Target: density of 6.163 g/cm³ for GeO2 (rutile), within 0.006 g/cm³. Setting to vary: biaxial strain in the (110) plane. Calculations with rigid-ion Morse in LAMMPS. The available settings are 0, +0.5, +1 and +1.5 %. Nothing in between can be run.

Started at +0.5 %. Result: 6.115 g/cm³. So far the value is too low. We know that stretching a crystal usually lowers its density. That points to 0 %, which gives 6.159 g/cm³. The result is within the tolerance. The search is finished after two runs.